# YScN2 (P4/mmm): the strain along [100] under uniaxial stress required for a prescribed mean nearest-neighbour distance

The aim was to find the strain along [100] under uniaxial stress that brings the mean nearest-neighbour distance of YScN2 (P4/mmm) to 2.3300 Å, within a tolerance of 0.0020 Å, on the basis of PBEsol calculations carried out in Quantum ESPRESSO. Runs can be carried out only at -4.5, -3, -1.5 and 0 %, with no intermediate settings.

The search starts at 0 % with a result of 2.3361 Å. It is known that stretching a crystal usually moves its atoms apart. As the value reached so far is too high, the search moves to the side this points to, where −3 % gives 2.3166 Å.

The linear estimate based on the last two runs is about −0.9 %, and the closest setting that can be used, −1.5 %, gives 2.3295 Å. The result lies close enough to 2.3300 Å to fall within the tolerance, and no further runs are needed.